**Target density for Li4AgF5 (R-3m) and the biaxial strain in the (0001) plane that gets there**

Aim: find the biaxial strain in the (0001) plane at which Li4AgF5 (R-3m) has a density of 4.04 g/cm³, within 0.01 g/cm³. The runs use PET-MAD-S 1.6 in UPET. Only 0, +1, +2 and +3 % are on offer as run settings.

At 0 % the calculation returns 4.16 g/cm³. Because stretching a crystal usually lowers its density, and the current value is too high, +2 % is the setting to try next. It gives 4.04 g/cm³. Inside the tolerance, so no further runs are needed. Two runs in all.